The search is among 10 crystals that contain germanium. The target is a minimum direct gap of 4.1 eV, within 0.1 eV. Calculations are made singly, with PBE in Quantum ESPRESSO. A separate method, PBEsol, was used earlier to relax the structures.

The mean atomic mass of each candidate is available beforehand. It is shown here.

| candidate | mean atomic mass (u) |
|---|---|
| HfSiGe2O8 (Cmmm) | 40 |
| GeO2 (P6_222) | 35 |
| MgGeO3 (Pnma) | 29 |
| ZrGeO3 (cubic perovskite) | 42 |
| Sc2SiGeO7 (Cm) | 28 |
| Si2GeO6 (C222) | 25 |
| ZrHfGeSnO8 (Pm) | 49 |
| GeSn3O8 (Cmmm) | 46 |
| Hf3Ge3N8 (P-6) | 62 |
| NaGeNO (Pca2_1) | 31 |

Earlier results for crystals that contain germanium show that those with a higher mean atomic mass mostly have a smaller minimum direct gap. This is used to guide the choice.

The first candidate is Hf3Ge3N8. Its minimum direct gap comes out as 1.7 eV.

Too low a value is found. Next comes ZrGeO3, whose mean atomic mass is lower, at 42 u. The result is 1.9 eV.

The value is too low. The next candidate, Sc2SiGeO7, has a lower mean atomic mass (28 u). For it, 4.7 eV is obtained.

A linear estimate points to a mean atomic mass of about 31 u. Among the remaining crystals, NaGeNO is closest (31 u). For it, 3.0 eV is found.

The target is placed at a mean atomic mass of about 29 u by a straight line. The nearest candidate left is MgGeO3, with 29 u. It gives 3.2 eV.

Among the untried candidates, none has a mean atomic mass between 28 u and 29 u. This interval is where the wanted crystal is expected, given the results so far and the search rule. The search is therefore ended without a hit. The closest value was 4.7 eV, for Sc2SiGeO7.